## A computational search of crystals that contain rubidium for a specified volume per atom

This search targets a volume per atom of 16.1 Å³, within 0.8 Å³, among 9 crystals that contain rubidium. Each candidate is calculated separately with PBEsol in the unnamed plane-wave code. Each candidate's mean atomic mass, known in advance, is given in the table.

```
candidate     structure  mean atomic mass (u)
RbFeBr4          P4/mmm                 76.82
Rb3Mo2Cl9      P6_3/mmc                 54.81
RbCd4P3            R-3m                 78.50
CsRbCuBr4         I-4m2                 85.93
RbKAl2H8           Cmmm                 15.55
CsRbF2           P4/mmm                 64.09
Rb2Au2IBr5           P1                109.13
CsRbK2Nb4O12     I4/mmm                 43.01
RbK5F6             C2/m                 32.91
```

For crystals that contain rubidium, a larger volume per atom has mostly been found together with a higher mean atomic mass, and the selection relies on this.

The search begins with RbFeBr4. Its calculated volume per atom is 34.0 Å³. To lower the result, the search moves to a lower mean atomic mass with RbK5F6 (32.91 u), which gives 19.2 Å³. The last two results, joined by a straight line, point to a mean atomic mass of roughly 23.71 u. RbKAl2H8, with 15.55 u, is nearest among those left and returns 11.8 Å³. Within the candidate set, the search yields no hit. The expected mean atomic mass of the wanted crystal, inferred from the results and the guiding rule, lies between 15.55 u and 32.91 u. No untried candidate falls in this range. The closest computed value is 19.2 Å³, for RbK5F6.